A surface energy of 0.542 J/m², within 0.030 J/m², is the target for a search among 8 films with (010) faces. Each candidate is calculated in turn with PET-MAD-S 1.6+D3(BJ) in UPET. Listed below is the mean nearest-neighbour distance of every candidate, as known from earlier calculations.

\begin{tabular}{lrrr}
\hline
candidate & crystal structure & film & mean nearest-neighbour distance (Å) \\
\hline
Sb2Te2Se(010) & Cm & 6.3 Å & 2.7322 \\
CsGeBr2Cl(010) & Cm & 12.0 Å & 2.6889 \\
In3Sb2P(010) & Imm2 & 20.1 Å & 2.6411 \\
Al2In2As3P(010) & Cm & 6.2 Å & 2.4433 \\
LaNbO4(010) & C2/c & 5.7 Å & 1.9287 \\
AlGa2As3(010) & Cmc2\_1 & 6.9 Å & 2.3927 \\
NaBiS2(010) & Fdd2 & 11.6 Å & 2.6575 \\
SiGeO4(010) & Cmmm & 6.1 Å & 1.7691 \\
\hline
\end{tabular}

Earlier results for films with (010) faces show that those with a larger mean nearest-neighbour distance mostly have a lower surface energy. For films with (010) faces, this is used to guide the choice.

The search starts with AlGa2As3(010), which gives 0.781 J/m². As the last value lies above the target, In3Sb2P(010), with a larger mean nearest-neighbour distance of 2.6411 Å, follows. It yields 0.566 J/m². The crystal sought is thereby found, and no further candidates are examined.